We want to find the pressure at which Cu3Ag3Sn2 (R3m) has a change in volume per atom of −3.652 %, to within 0.200 %, using PBEsol calculations in VASP 6.6.1. Calculations are available only at the following settings: 1.5, 3, 4.5 and 6 GPa.

We begin at 1.5 GPa and obtain −1.298 %. Starting at the limit of the range, the first run gave too high a value. The remaining settings all lie on one side of it. Of these, 4.5 GPa comes next. Its run gives −3.617 %. With that, the target is met within the tolerance, and the search ends.